Search over pressure for Pd3PtSi2Ge2 (Pm). Target density: 10.084 g/cm³ within 0.020 g/cm³. Each run is a PET-OMAD-S calculation in UPET. Calculations can be done for 0, 2, 4 and 6 GPa and for no other settings.

First setting 2 GPa. The value comes out as 9.847 g/cm³. Current value: too low. Since pressure raises the density, the search moves toward 6 GPa. The run at 6 GPa gives 10.080 g/cm³. The target was 10.084 g/cm³. This result is within the tolerance. No further runs are needed.